The substitution energy of 16 phosphorus-doped crystals is calculated one by one with PBEsol (VASP) until one reaches 0.9 eV within 0.2 eV. Change in volume per atom for each candidate, from earlier calculations:

```
candidate   crystal structure                                                                defect  change in volume (%)
SnPb3Te3Se             P4/mmm                                             P-doped, cell of 32 atoms                  -1.2
MgTiO3                   C2/m                                             P-doped, cell of 30 atoms                   3.7
TaMoN2                   P3m1                                             P-doped, cell of 32 atoms                   3.0
KLaTa2O6               P4/mmm                                             P-doped, cell of 30 atoms                   4.2
WN                    WC type                                             P-doped, cell of 36 atoms                   2.6
Si3Ge2C                  P3m1  P-doped, +2.25% biaxial strain in the (0001) plane, cell of 24 atoms                   0.5
Ta4SeS                   P4mm                                             P-doped, cell of 24 atoms                  -1.0
Ta2NbC3                I4/mmm                                             P-doped, cell of 30 atoms                   2.9
Al2CdS4                spinel                                             P-doped, cell of 28 atoms                   0.4
Si3Sn                   P-3m1                                             P-doped, cell of 32 atoms                  -0.3
HfTaN2                  P-6m2                                             P-doped, cell of 36 atoms                   2.9
Ca6Pb2SeN               Fm-3m                                             P-doped, cell of 40 atoms                  -0.2
Sb4Te3Se3                 P-1                                             P-doped, cell of 30 atoms                  -2.3
Ca4BiAs                  I4mm                                             P-doped, cell of 30 atoms                  -0.6
Hg4Te3S                 I-42m                                             P-doped, cell of 32 atoms                  -0.6
VC                  rock salt                                             P-doped, cell of 32 atoms                   3.4
```

Among phosphorus-doped crystals, those with a larger change in volume per atom have mostly had a higher substitution energy in earlier results, so the search uses change in volume per atom as a guide.

Start with P-doped Al2CdS4: 2.6 eV. Above target, so smaller change in volume per atom next: P-doped SnPb3Te3Se, change in volume per atom -1.2 %, gives 1.5 eV. Linear estimate puts the change in volume per atom at about -2.1 %, so P-doped Sb4Te3Se3 (-2.3 %) is next. It gives 0.9 eV. That meets the target of 0.9 eV, so this crystal is the one looked for. Stopped after three runs.